Which of 13 crystals that contain gallium has an effective electron mass of 0.04 mₑ, within 0.01 mₑ? I calculated the effective electron mass with r2SCAN in VASP 6.6.1, one candidate at a time.

I start from the band gaps obtained in earlier calculations, which the table below gives for each candidate.

| candidate | structure | band gap (eV) |
|---|---|---|
| AlGa3InAs4P | Cm | 1.003 |
| Al2GaInN4 | P3m1 | 1.509 |
| AlGaSb4N6 | Cm | 1.327 |
| Al3GaSbAs3 | Amm2 | 0.502 |
| AlGa3InAs3P2 | Cm | 1.395 |
| AlGa2SbAs2 | Imm2 | 0.844 |
| Ga3AlN4 | P3m1 | 2.766 |
| AlGaO3 | R32 | 4.909 |
| AlGaAg2S4 | P222_1 | 1.987 |
| LuGaO3 | R3m | 1.831 |
| AlGa2InSb4 | P-42m | 0.450 |
| Ga3InAs4 | Amm2 | 0.381 |
| Ga3AlN4 | Amm2 | 2.656 |

Among crystals that contain gallium, earlier results show that those with a larger band gap mostly have a larger effective electron mass. I used this to guide the choice.

A first run for LuGaO3 gives 0.27 mₑ.

The result lies above the target, so the next candidate was AlGa2SbAs2, with a smaller band gap of 0.844 eV. Its result is 0.07 mₑ.

A straight line through the last two results puts the target at a band gap of about 0.696 eV. Of the remaining candidates, Al3GaSbAs3 comes closest (0.502 eV), and it gives 0.09 mₑ.

The rule of thumb failed for Al3GaSbAs3, whose result moved away from the target. The band gap is not the only factor, so I went on with the search. Since the result is too high, the next candidate has a smaller band gap. I chose Ga3InAs4 (0.381 eV), which gives 0.03 mₑ.

I therefore take this crystal as the answer to the search, after four runs in total.